Among 11 crystals of the NiAs type, a crystal with a Fermi velocity of 8.37 ×10⁵ m/s, within 0.20 ×10⁵ m/s, is sought. Each Fermi velocity comes from an r2SCAN calculation in VASP, done one candidate after another. Before these calculations, all structures were relaxed with PBEsol.

For every candidate, the mean atomic mass is known in advance:

| candidate | mean atomic mass (u) |
|---|---|
| CrTe | 90 |
| TiSe | 63 |
| PtSn | 157 |
| PtSb | 158 |
| MnP | 43 |
| TiCu | 56 |
| IrSn | 155 |
| MnAs | 65 |
| MnN | 34 |
| CuIr | 128 |
| PdSb | 114 |

For crystals of the NiAs type, earlier results indicate that the Fermi velocity is mostly higher where the mean atomic mass is higher, which informs the choice of candidate.

The search begins with MnP, which gives 3.64 ×10⁵ m/s. CuIr follows, as its mean atomic mass of 128 u is higher and the last result was too low. The result is 3.16 ×10⁵ m/s. Against the rule of thumb, CuIr lies further from the target, which shows that mean atomic mass alone does not decide. The search continues. Since the result is too low, PtSb is chosen for its higher mean atomic mass (158 u). It gives 8.32 ×10⁵ m/s. This is within the tolerance of the target, so this crystal is the one sought.